**The band gap of crystals of 5 elements and the search for a target value**

The task was to find which of 13 crystals of 5 elements had a band gap of 1.282 eV, within 0.200 eV. The band gap was calculated with HSE06 in VASP 6.6.1 for one candidate at a time. The crystal structures used here had been relaxed beforehand with PBEsol. The known mean atomic mass of the candidates is listed in the next table.

```
candidate      structure  mean atomic mass (u)
AlGaIn4As5P           Cm                    80
Sc2Al2GaInN6          P1                    34
CaYScTe2Se2         P2/m                    84
ZrHfTi2Pb4O12       I4mm                    69
Ba2Sc4ZrHfO12         Pm                    46
Ti2SiGeN4O2           P1                    28
KCaCO3F            P-6m2                    23
BaSr2TiWO8           R3m                    52
ZnCd3Te2SeS           Pm                    96
Zn6Be2TeSeS6          Pm                    51
BaSrHfPbO6         F-43m                    71
Na3MnPCO7         P2_1/m                    21
MgZnAl2Ga2O8        Imm2                    29
```

For crystals of 5 elements, earlier results had shown that a higher mean atomic mass mostly went with a smaller band gap. The next candidate was chosen with this in mind. I started with Ti2SiGeN4O2, which gave 3.845 eV. The value was too high. The next candidate therefore had a higher mean atomic mass: ZrHfTi2Pb4O12, with 69 u, which gave 3.529 eV. Because the result was too high, the search turned to a higher mean atomic mass. ZnCd3Te2SeS, with a mean atomic mass of 96 u, gave 1.395 eV. This matched the target of 1.282 eV, and the search was stopped.